## Finding the strain along [010] under uniaxial stress at which Pt2SiGe (Pmc2_1) reaches a given density

Which strain along [010] under uniaxial stress gives Pt2SiGe (Pmc2_1) a density of 12.869 g/cm³, to within 0.006 g/cm³? Calculations with PBEsol in CP2K are used to find out. Consider only -1.5, -0.75, 0, +0.75 and +1.5 %, since runs at any other setting are not possible here.

At 0 %, the calculation yields 12.934 g/cm³.

The value so far is too high. Since stretching a crystal usually lowers its density, the next setting is +0.75 %. It gives 12.902 g/cm³.

From the last two runs, a linear estimate gives +1.52 %. The run at the nearest setting, +1.5 %, yields 12.869 g/cm³.

The result is within the tolerance of the target value, so no further run is needed. The search took three runs.